At which pressure does the Fermi velocity of Pd (fcc) come to 3.18 ×10⁵ m/s, within 0.02 ×10⁵ m/s? This is answered with calculations using PBE in FLEUR. Before these calculations, the structures were relaxed with a different method, PBEsol. The choice is limited to 0, 5, 10, 15 and 20 GPa, because runs were possible only at these settings.

At 5 GPa, the first calculation gives 3.02 ×10⁵ m/s. Too low so far, and with only one run the direction is not known. A second run at 10 GPa gives 3.10 ×10⁵ m/s. A linear estimate based on the last two runs points to about 15.0 GPa. We therefore run at 15 GPa, the closest available setting, and obtain 3.17 ×10⁵ m/s. The result lies close enough to 3.18 ×10⁵ m/s to count as a match, and the search stopped here.